At what share of Te replaced by Se does the lattice parameter b of Li2YSbTe4 (P2/m) come to 4.055 Å, within 0.010 Å? To find out, we ran r2SCAN calculations in the unnamed code at several settings. The calculations can only be carried out at 0, 25, 50, 75 and 100 %, so the answer has to come from among these settings.

A first run at 75 % comes out at 4.126 Å. The value is too high, and one run cannot show which direction helps, so we add a run at 100 %, giving 4.052 Å. This meets the tolerance, and the search is finished.